Our goal is a crystal with a substitution energy of 1.38 eV, within 0.20 eV, chosen from 12 copper-doped crystals. The calculations use SevenNet-0 in SevenNet 0.13.0, and we run them for one candidate at a time. The following table gives one value per candidate: its distance to the site's neighbours, as found in earlier calculations.

| candidate | crystal structure | defect | mean distance to neighbours (Å) |
|---|---|---|---|
| Al4Ni3Pt | P4/mmm | Cu-doped, cell of 32 atoms | 2.56 |
| HfO2 | P2_1/c | Cu-doped, cell of 24 atoms | 2.15 |
| Zn2SiSnO6 | R3 | Cu-doped, cell of 40 atoms | 2.19 |
| Ga3Pt2 | P-3m1 | Cu-doped, cell of 30 atoms | 2.71 |
| Mg2Hf3O8 | P6_3mc | Cu-doped, cell of 26 atoms | 2.14 |
| MgGa2O4 | spinel | Cu-doped, cell of 28 atoms | 2.01 |
| MgZn3O4 | Amm2 | Cu-doped, cell of 32 atoms | 2.01 |
| Al2GaCo2 | P3m1 | Cu-doped, cell of 30 atoms | 2.47 |
| Nb3Au2 | I4/mmm | Cu-doped, cell of 25 atoms | 3.00 |
| MgCdSeS | P3m1 | Cu-doped, cell of 36 atoms | 2.43 |
| NiPdSiGe | Pmc2_1 | Cu-doped, cell of 32 atoms | 2.48 |
| MgGeN2 | Pna2_1 | Cu-doped, cell of 32 atoms | 2.09 |

Earlier results for copper-doped crystals show that those with a larger distance to the site's neighbours mostly have a lower substitution energy. We can use this to guide our choice among the candidates. We start with Cu-doped MgGa2O4, whose substitution energy comes out as 4.79 eV. Since the value exceeds the target, the next candidate should have a larger distance to the site's neighbours. The calculation for Cu-doped MgCdSeS, whose distance to the site's neighbours is 2.43 Å, gives 2.65 eV. A straight line through the last two results puts the target at a distance to the site's neighbours of about 2.68 Å. Of the candidates left, Cu-doped Ga3Pt2 comes nearest, with 2.71 Å, and it gives 1.26 eV. This matches the target of 1.38 eV, so this crystal is the one we were looking for. The search took three runs.